## Finding the thickness of a film with (100) faces that gives Ga3Co (P4_2/mnm) the wanted density of states near the Fermi level

Which thickness of a film with (100) faces gives Ga3Co (P4_2/mnm) a density of states near the Fermi level of 0.493 states/eV per atom, within 0.010 states/eV per atom? Calculations with PBEsol in GPAW 26.7.0 settle this. The workflow accepts only 6.2, 9.3, 12.4 and 15.5 Å as settings, so the answer has to come from this list.

We begin with 6.2 Å, which gives 0.773 states/eV per atom. We begin at the edge of the range and get a value that is too high. This leaves one direction open, so we continue with 9.3 Å and obtain 0.555 states/eV per atom. The last step goes the right way but not far enough, so we continue to 15.5 Å. It gives 0.487 states/eV per atom. That is close enough to the target of 0.493 states/eV per atom, and the search ends.